The aim is to find, among 9 crystals of space group F-43m, a crystal whose minimum direct gap is 3.41 eV within 0.10 eV. Each candidate is calculated in turn with rSCAN in VASP. The calculations start from structures already relaxed with PBE. The mean atomic mass of each candidate is already known:

| candidate | mean atomic mass (u) |
|---|---|
| MgAl4CdO8 | 27 |
| SnSiO4 | 35 |
| MgGa4CdO8 | 39 |
| MgIn4CdO8 | 52 |
| HfSiO4 | 45 |
| SiGeO4 | 27 |
| TiSiO4 | 23 |
| MgZnIn4O8 | 48 |
| ZrSiO4 | 31 |

Earlier results for crystals of space group F-43m link mean atomic mass and minimum direct gap: where the mean atomic mass is higher, the minimum direct gap is mostly smaller. This rule guides the search.

The first candidate is MgZnIn4O8, and its minimum direct gap comes out as 2.03 eV. That lies below the target. Choosing a lower mean atomic mass leads to MgGa4CdO8, at 39 u, which gives 2.68 eV. The result is too low. Next is SnSiO4, whose mean atomic mass is lower at 35 u, and it gives 3.42 eV. It is therefore the crystal that was sought, and no further candidates need checking.